**Finding the biaxial strain in the (0001) plane at which WMoS4 (P-6m2) has the desired band gap**

For WMoS4 (P-6m2), the biaxial strain in the (0001) plane is sought at which the band gap equals 0.88 eV to within 0.02 eV. The calculations use PBE+D3(BJ) in GPAW 26.7.0. Only the settings -3, -1.5, 0, +1.5 and +3 % are available for runs.

The first run, at -1.5 %, gives 0.83 eV. Too low. With one run only, the direction is unclear, and a second run at 0 % is made. It yields 0.79 eV. From a straight line through the last two points, about -3.4 % is expected to meet the target. The nearest setting is -3 %, and it gives 0.87 eV. This is within the tolerance, and the search ends here.